Crystal selection by band gap among crystals of space group P3m1

Using GPAW and SCAN, the band gap is calculated for candidates from a set of 11 crystals of space group P3m1, one at a time, until a value within 0.20 eV of 5.87 eV is found. Structural relaxation was performed separately, with r2SCAN. The mean atomic mass of each candidate is already known and is listed below.

```
candidate,mean atomic mass (u)
HgCdTe2,142
HgPb3S4,119
Ge4SnC,70
HfSiC2,58
AlGaSbAs,73
Si3CO8,19
Mg3HgS4,50
AgAuPd2Sn,127
YGaN2,47
HfSi3O8,33
GeC5,22
```

The choice is guided by earlier results for crystals of space group P3m1: in these, the band gap is mostly smaller where the mean atomic mass is higher. The search begins with HgCdTe2, which gives 0.00 eV. The value is too low. Si3CO8, with its lower mean atomic mass of 19 u, is calculated next and yields 5.82 eV. This is the crystal that was looked for. No further candidates are examined.